### The share of Al replaced by Ga required for a target mean nearest-neighbour distance of Al4InN5 (R-3m)

For Al4InN5 (R-3m), the share of Al replaced by Ga is sought at which the mean nearest-neighbour distance comes to 2.075 Å within 0.004 Å. The runs use PBEsol in VASP. Calculations are available only at the following settings: 0, 37.5, 62.5, 75 and 100 %.

The first run, at 0 %, gives 2.066 Å.
Since the first run sat at the edge of the available settings and fell short, the next run uses 62.5 % from the remaining side. The result is 2.107 Å.
The runs at 0 % and 62.5 % lie on either side of the target. At 37.5 %, in between, the value is 2.086 Å.
The target of 2.075 Å falls between the results for 0 % and 37.5 %, which are neighbours among the available settings. Neither result is within the tolerance, so the search ends without a match. The nearest value, 2.066 Å, comes from 0 %, and linear interpolation places the target at about 17 %.